This section locates, by PBE calculations in VASP 6.6.1, the biaxial strain in its plane for which the film height of Sb2TeSe2 (single layer) equals 6.833 Å within 0.020 Å. Calculations are available only at 0, +1.5, +3 and +4.5 %.

Starting at 0 %, we obtain 6.995 Å. Because the first run, at the end of the range, produced a value above the target, the search continued on the only side left. The run at +1.5 % gave 6.890 Å. A straight line through the two most recent points meets the target near +2.3 %. The run at +3 %, the nearest possible setting, yields 6.786 Å. The target of 6.833 Å lies between the results for +1.5 % and +3 %, which are neighbouring settings, but neither is within the tolerance. The closer one is +3 %, with 6.786 Å. Linear interpolation between the two reaches the target at about +2.3 %.